# Tuning the ionisation energy of SiGe (wurtzite) through the thickness of a hydrogen-capped film with (11-20) faces

At which thickness of a hydrogen-capped film with (11-20) faces does the ionisation energy of SiGe (wurtzite) reach 4.917 eV, to within 0.030 eV? Calculations with r2SCAN in VASP answer the question. The available runs cover 5.9, 7.9, 9.9 and 11.9 Å and nothing in between.

Starting from 9.9 Å, the calculation gives 4.726 eV.

This falls short of the target, but with only one result the direction is unclear. A second run at 7.9 Å gives 4.904 eV. This lies close enough to the target to end the search.